Which of the 9 crystals of space group I-4m2 that contain tellurium has a Young's modulus of 68.53 GPa? A result within 1.00 GPa is accepted, and the Young's modulus is obtained for each candidate separately from PET-OMAD-S calculations in UPET. The table below lists the mean nearest-neighbour distance of the candidates, taken from earlier calculations.

```
candidate	mean nearest-neighbour distance (Å)
Mg2ZnTe3	2.7156
Cd3TeS2	2.5841
Hg3Te2S	2.6993
Zn3Te2S	2.4970
KLiHgTe2	3.0283
Sc2SnTe4	2.8814
Zn2HgTe2Se	2.5894
Cd3Te2S	2.6825
Zn5Te2SeS2	2.4408
```

Earlier results for crystals of space group I-4m2 that contain tellurium show a tendency for a larger mean nearest-neighbour distance to go with a lower Young's modulus, and this tendency guides the search.

The first candidate chosen is Mg2ZnTe3. Its Young's modulus is calculated as 37.86 GPa. Since the result falls short of the target, the next candidate should have a smaller mean nearest-neighbour distance. Zn5Te2SeS2 is chosen (2.4408 Å), and 72.86 GPa is obtained. A straight line through the last two results puts the target at a mean nearest-neighbour distance of about 2.4748 Å. Of the remaining candidates, Zn3Te2S comes nearest (2.4970 Å), and it gives 69.18 GPa. This crystal meets the target within the tolerance, and no further candidates are examined after three runs.